To find the biaxial strain in the (010) plane at which the density of HfZn2SnO6 (P2_1/c) comes to 7.711 g/cm³ within 0.030 g/cm³, we ran PBEsol calculations in VASP. Only the settings -3, -1.5, 0, +1.5 and +3 % were available for the runs.

We started at 0 %, which gave 7.834 g/cm³. Because stretching a crystal usually lowers its density and the last result was too high, the next setting followed directly: +1.5 %. Its run gave 7.696 g/cm³. This was within the tolerance, so the search ended after two runs.